### Matching a wanted longitudinal speed of sound across crystals that contain strontium

This workflow searches 11 crystals that contain strontium for one whose longitudinal speed of sound equals 7.282 km/s to within 0.100 km/s, calculating candidates one after another with PBEsol in the unnamed code.

Earlier calculations already provide the volume per atom for every candidate, and these values are collected in the following table.

| candidate | volume per atom (Å³) |
|---|---|
| Sr2SiGeO6 (Fm-3m) | 10.3 |
| Sr6Li2SbAsO12 (R-3) | 13.4 |
| Sr2ScMnO5F (Pmmm) | 12.2 |
| SrTi2SnO6 (P4/mmm) | 11.8 |
| BaSrZr2O6 (Fm-3m) | 14.4 |
| SrCaTa2O6 (P4/mmm) | 12.8 |
| SrMnTeO6 (P312) | 13.4 |
| Sr2MnInO5F (Pmmm) | 12.8 |
| BaNa4SrCd2Sb4 (Pm) | 29.6 |
| Sr2Ti2O5 (P4/mmm) | 12.8 |
| Sr2CaGa3Sn3H3 (R3) | 20.7 |

Since, among crystals that contain strontium, the longitudinal speed of sound has mostly been lower where the volume per atom is larger, the workflow takes this into account when choosing the next candidate.

The first candidate is Sr2CaGa3Sn3H3, whose longitudinal speed of sound comes out as 4.136 km/s. Since the result lies below the target, a crystal with a smaller volume per atom is taken next: SrTi2SnO6, at 11.8 Å³, which gives 7.654 km/s. This is too high, so the next candidate should have a larger volume per atom. The choice is Sr6Li2SbAsO12, whose volume per atom is 13.4 Å³, and it gives 5.755 km/s. A linear estimate based on the last two results points to a volume per atom of about 12.1 Å³, so Sr2ScMnO5F, whose volume per atom of 12.2 Å³ is nearest among those left, is calculated next. It gives 7.243 km/s. This crystal satisfies the target within the tolerance, which ends the search after four runs.